Among 12 single layers, the one with an ionisation energy of 6.8 eV, within 0.1 eV, is sought. Candidates are calculated one after another with PBEsol, using the unnamed code. The band gap of each candidate, known from earlier calculations, is listed in the following table.

```
candidate      band gap (eV)
InSe                    1.64
Y2MgH8                  2.67
Sb2Te3                  0.68
ZrTiSnS6                0.73
BiSbTeSeS               0.97
Bi5SbTe9                0.84
PbBi2Te4                0.98
NbAgCl6                 1.32
Bi2Sb2Te2SeS3           1.03
SnBi2Te4                0.71
Ga3Te2S                 1.63
AlHS2                   1.87
```

Among single layers, earlier calculations indicate that those with a larger band gap generally also have a higher ionisation energy, and the selection was made on this basis. For the first candidate, Ga3Te2S, the ionisation energy comes out as 5.2 eV. Since the result is too low, Y2MgH8 is chosen next for its larger band gap of 2.67 eV. Its calculated value is 6.7 eV. Its value lies within the tolerance, and it is thus the crystal sought.